Calculations with r2SCAN+rVV10 in VASP 6.6.1, one candidate at a time, are to find which of 11 crystals that contain copper has a density of states near the Fermi level of 0.95 states/eV per atom within 0.02 states/eV per atom. Structural relaxation had been carried out separately, with r2SCAN+D3(BJ). Each candidate's mean atomic mass, known beforehand, is given below.

| candidate | structure | mean atomic mass (u) |
|---|---|---|
| CuTe | Pmmn | 95.6 |
| CuSnO2 | P4mm | 53.6 |
| CuSe | P4/nmm | 71.3 |
| CuO2 | Cmcm | 31.8 |
| CuS | Pmmn | 47.8 |
| CuO2 | I4_1/amd | 31.8 |
| Cu2GeSnO6 | Pmm2 | 41.4 |
| CuO2 | R-3m | 31.8 |
| Cu2SeBr2 | Pmmm | 73.2 |
| CuO2 | rutile | 31.8 |
| CuSn3O4 | P4mm | 60.5 |

For crystals that contain copper, earlier results show that a higher mean atomic mass mostly goes with a lower density of states near the Fermi level, and this guides the choice.

For Cu2GeSnO6, the first candidate, the density of states near the Fermi level comes out as 0.45 states/eV per atom. Since the result is too low, CuO2 (Cmcm) is taken next, with its lower mean atomic mass of 31.8 u. It gives 0.96 states/eV per atom. This crystal matches the target, and the search ends here.